Finding the share of Ga replaced by In at which Ga4Sb3P (Amm2) reaches a target density

The aim is to find the share of Ga replaced by In at which Ga4Sb3P (Amm2) has a density of 5.30 g/cm³, within 0.01 g/cm³. Each run is a vdW-DF-cx calculation in SIESTA. Calculations are limited to 0, 25, 50, 75 and 100 %.

At 50 %, the result is 5.27 g/cm³. This is under the target. A second point is needed to see which way to move, so the next run is at 0 %: 5.13 g/cm³. The direction was wrong. Going to the other side, at 100 %, gives 5.36 g/cm³. From the last two runs, a linear estimate gives roughly 74 %. The closest setting that can be used is 75 %. It yields 5.30 g/cm³. That meets the target of 5.30 g/cm³. Search complete.